**Screening ionisation energies of films that contain tellurium**

Goal: find, among 8 films that contain tellurium, a crystal whose ionisation energy is 5.12 eV within 0.03 eV. Calculations use PBE+D3 in CP2K, one candidate at a time. No relaxation was part of these runs. The structures had already been relaxed with PBEsol.

The table below collects the band gap of each candidate, known from previous calculations.

```
candidate,crystal structure,film,band gap (eV)
HgTe(100),zinc blende,9.2 Å,0.9
Cd2TeSe(11-20),R3m,6.7 Å,1.5
Hg6Te5Se(010),Cm,13.7 Å,0.3
CdHgTeSe(11-20),R3m,6.7 Å,1.1
Zn3Cd2Te2S3(11-20),R3m,8.2 Å,1.6
ZnHg2Te2S(010),Imm2,6.6 Å,0.6
Zn2Cd2TeSe3(010),Cm,6.3 Å,1.9
Mg2Zn2TeSe3(11-20),–,"8 Å, Te at the surface",2.2
```

Within films that contain tellurium, earlier results mostly pair a larger band gap with a higher ionisation energy. The selection follows this. First candidate: HgTe(100), with an ionisation energy of 4.85 eV. The result lies below the target, so the search moves to a larger band gap. Cd2TeSe(11-20), at 1.5 eV, gives 5.39 eV. The two most recent results, joined by a straight line, point to a band gap of roughly 1.2 eV. CdHgTeSe(11-20), with 1.1 eV, is the nearest remaining candidate, and its calculation gave 5.13 eV. Close enough to 5.12 eV. This crystal is the one, found after three runs.